Goal: a volume per atom of 11.659 Å³ for TaVMoC2 (R3m), within 0.010 Å³, by tuning the strain along [1-100] under uniaxial stress. Calculations: PBE in VASP 6.6.1. I can only run the calculations at 0, +1.5, +3 and +4.5 %.

I started at 0 % and got 11.570 Å³.

Result is too low. From physics, stretching a crystal usually gives it more volume. Next I ran +1.5 %, and it gave 11.655 Å³. Close enough to 11.659 Å³. Search done.